Goal: a mean nearest-neighbour distance of 2.381 Å, to within 0.020 Å. The candidates are 13 crystals of space group P3m1 that contain sulfur. MACE-MPA-0 calculations in MACE 0.3.16 are run for one at a time.

The table lists the known mean atomic mass of each candidate:

```
candidate	mean atomic mass (u)
Zn3Pb3SeS5	88.1
Zn4S3O	46.7
Zn5CdS6	52.6
CdHg2S3	101.6
NaLiS2	23.5
LiYSO	36.0
Zn5HgSe3S3	71.7
ZnBeCdS3	47.2
Zn6Cd2Se3S5	63.4
BaHfS3	82.4
Zn3CdS4	54.6
Mg6TeSe4S	51.8
ZnPb2Te2S	127.8
```

Among crystals of space group P3m1 that contain sulfur, a higher mean atomic mass mostly goes with a larger mean nearest-neighbour distance. Earlier results show this. We use it to pick the next candidate.

1. First up: ZnBeCdS3, with a mean nearest-neighbour distance of 2.265 Å.
2. Below target, so the search turns to a higher mean atomic mass. Zn6Cd2Se3S5 has 63.4 u and gives 2.416 Å.
3. By a straight line through the last two points, the target needs a mean atomic mass near 59.6 u. Zn3CdS4 is closest, at 54.6 u, and gives 2.378 Å.

The result matches 2.381 Å within the tolerance. The search among the crystals stops here.